Which pressure brings the band gap of AlBN2 (Pmma) to 3.429 eV within 0.004 eV? HSE06@PBE runs in GPAW decide it. Structures were relaxed beforehand with rev-vdW-DF2. Only 0, 1.5, 3 and 4.5 GPa are available as settings.

Run 1, at 3 GPa, gives 3.445 eV. Too high, and the direction is not yet known, so a second run at 1.5 GPa: 3.478 eV. Wrong direction. Next 4.5 GPa, on the other side: 3.431 eV. This is within tolerance, and the search ends after three runs.